At what biaxial strain in the (001) plane does the electronic permittivity of PbZrO3 (P4mm) come to 5.95, within 0.01? To answer this, we carried out PBE calculations with VASP 6.6.1. The setting can take only the values -2.25, -1.5, -0.75 and 0 %, and no other values were available for the calculations.

At 0 %, the first calculation yields 6.02. Because the first run was made at an extreme setting and its value came out too high, the search can move in one direction only. With -0.75 %, the result is 5.99.

A straight line through the last two runs reaches the target at about -1.75 %. The nearest available setting is -1.5 %, which gives 5.95. This is within the tolerance of the target, and the search ends here.